**Finding the biaxial strain in the (001) plane that gives CsPbF3 (cubic perovskite) a chosen minimum direct gap**

For CsPbF3 (cubic perovskite), the question is which biaxial strain in the (001) plane brings the minimum direct gap to 2.675 eV within 0.007 eV. Calculations with PBEsol in ABINIT 10.8.3 were used to find out. The calculations were limited to the settings -1.5, -0.75, 0, +0.75 and +1.5 %. Any answer therefore refers to one of these values rather than to a point in between.

The search began with a run at +1.5 %, giving 2.690 eV. The first run used the setting at one end of the available range, and the value it gave was too high. This meant that only the settings on one side of it were left to try, so the next run used 0 %, which gave 2.619 eV. The results at 0 % and +1.5 % are on either side of the target, so +0.75 % was chosen next. This gives 2.653 eV. None of the available settings met the tolerance. The target, 2.675 eV, lies between the results for +0.75 % and +1.5 %, two neighbouring settings, and +1.5 % comes closest with 2.690 eV. Drawing a straight line between the two results gives an estimate of about +1.20 % for the target.